Among 10 titanium vacancies, one with a defect formation energy within 0.5 eV of 13.2 eV is sought. Calculations with PET-OMat-S in UPET 0.3.1 are run for one candidate at a time. Earlier calculations give the outward shift of the neighbours for every candidate, as listed here.

| candidate | crystal structure | defect | mean outward shift of neighbours (Å) |
|---|---|---|---|
| HfTi3Si8 | Amm2 | Ti vacancy (site 2 of 2), cell of 35 atoms | -0.079 |
| BaTi2Sb2S | P4/mmm | Ti vacancy, cell of 23 atoms | -0.097 |
| TiSeS | – | Ti vacancy, sheet, cell of 35 atoms | 0.078 |
| TiO2 | P2_1/c | Ti vacancy, cell of 23 atoms | 0.179 |
| Ti | P6/mmm | Ti vacancy (14-fold site), cell of 35 atoms | 0.031 |
| TiNbAlC | P-3m1 | Ti vacancy, cell of 31 atoms | 0.087 |
| TiTaNb2C4 | P2/m | Ti vacancy, cell of 31 atoms | 0.044 |
| TiAl5CoMo | P4/mmm | Ti vacancy, cell of 31 atoms | -0.046 |
| TiH | rock salt | Ti vacancy, cell of 53 atoms | 0.112 |
| TiZn2O4 | P4_122 | Ti vacancy, cell of 27 atoms | 0.274 |

Among titanium vacancies, a larger outward shift of the neighbours has mostly gone with a higher defect formation energy in earlier results, and the search uses this as a guide.

1. For the Ti vacancy in TiNbAlC, the first candidate, the result is 5.1 eV.
2. Too low. The search turns to the Ti vacancy in TiZn2O4, whose outward shift of the neighbours of 0.274 Å is larger, and finds 13.1 eV.

That makes it the crystal sought, and the search stops after two runs.